Which of 8 crystals of the CsCl type has a Grüneisen parameter of 1.704, to within 0.020? To answer this, the Grüneisen parameter is calculated candidate by candidate with PBE, using Quantum ESPRESSO. For each candidate, the bulk modulus is already known from previous calculations, as the table shows.

| candidate | bulk modulus (GPa) |
|---|---|
| HfRu | 197.25 |
| AlRh | 195.72 |
| TaNb | 183.76 |
| AlIr | 230.93 |
| YCu | 72.43 |
| YZn | 61.53 |
| AlRu | 204.61 |
| ZrRu | 183.15 |

The choice of candidate follows a trend seen in earlier results for crystals of the CsCl type: where the bulk modulus is higher, the Grüneisen parameter is mostly larger as well. The search starts with AlRu, whose Grüneisen parameter is calculated to be 1.860. To bring the value down toward the target, a crystal with a lower bulk modulus is chosen next: ZrRu, at 183.15 GPa, which gives 1.691. This lies within the tolerance around the target of 1.704, so this crystal is the one sought, found after two runs.